At what biaxial strain in the (001) plane does the band gap of GeSnO4 (Cmmm) reach 2.24 eV, to within 0.02 eV? Calculations with GLLB-SC in GPAW 26.7.0 answer the question. The structures used here come from an earlier relaxation with PBE, a different method from the one used for the values. The choice is limited, as the calculations can be carried out only at -2, -1, 0, +1 and +2 %.

A first calculation at -2 % comes out at 2.67 eV. The search began at an extreme setting, and the result came out too high. That leaves settings on one side only. Trying -1 % next gives 2.54 eV.

A straight line through the last two runs reaches the target at about +1.3 %. The nearest available setting is +1 %, which gives 2.32 eV. The linear estimate from the two latest runs is about +1.7 %. Running at +2 %, the nearest possible setting, gives 2.23 eV. That lies within the tolerance, and no further runs are needed.